**Adjusting the strain along [100] under uniaxial stress to reach a target density in HfTi2WO8 (Pm)**

The question was at which strain along [100] under uniaxial stress the density of HfTi2WO8 (Pm) comes to 7.318 g/cm³, within 0.005 g/cm³. I answered it by calculations with PBEsol in VASP. Runs are possible only at the following settings: -4.5, -3, -1.5 and 0 %.

At -4.5 %, the first calculation gave 7.399 g/cm³. With the result too high, I relied on the fact that stretching a crystal usually lowers its density. That points towards -3 %, which gave 7.360 g/cm³. On a straight line through the two latest runs, the target falls at about -1.4 %. The run at -1.5 %, the closest available, gave 7.328 g/cm³. This was a step in the right direction but not a sufficient one, so I went on to 0 %. It gave 7.303 g/cm³. The search ends without a suitable setting. Between the neighbouring settings -1.5 % and 0 %, the results enclose 7.318 g/cm³, yet both fall outside the tolerance. The nearest is -1.5 %, at 7.328 g/cm³, and linear interpolation places the target at roughly -0.9 %.